Here is how I found the biaxial strain in the (0001) plane at which Al5As3P2 (R3m) has an electronic permittivity of 8.91, to within 0.01. All runs were done with PBE in VASP. I should add that I can only run the calculations at -1, -0.5, 0, +0.5 and +1 % and at nothing in between.

I started at 0 % and got 8.94. It was too high, and without a second point I had no idea which way to go, so I ran +0.5 % as well, giving 8.97. A linear estimate from the last two runs gives roughly -0.50 %, and since -0.5 % is the nearest available setting, I ran that and obtained 8.91. Since this lies within the tolerance, the search was complete after three runs.